A target volume per atom among crystals of three elements

This search looks through 13 crystals of three elements for a volume per atom of 11.3 Å³, within 0.8 Å³. I ran rSCAN calculations in GPAW for one candidate after another. The table below lists the mean atomic mass of each candidate, which was already known.

```
candidate	structure	mean atomic mass (u)
Ni2SeS	P3m1	57.1
ZnAlCo	half-Heusler	50.4
NbFeSb	half-Heusler	90.2
GaAlN2	P3m1	31.2
TiNiGe	half-Heusler	59.7
BaTiO3	cubic perovskite	46.6
Cs2IF	P4/mbm	102.9
LiGaGe	P6_3mc	49.8
HgPbS2	P3m1	118.0
Li4BiH4	I4/m	26.8
VMoN2	P-3m1	43.7
NbCu3Se4	P-43m	74.9
Si2GeC	P-4m2	35.2
```

To choose among the candidates, I rely on earlier results for crystals of three elements, which show that those with a higher mean atomic mass mostly have a larger volume per atom.

I started with Si2GeC and obtained 15.1 Å³.

Since the value exceeds the target, I took Li4BiH4, whose mean atomic mass is lower at 26.8 u. The result was 11.1 Å³.

With this result inside the tolerance, I have found the crystal, after two runs.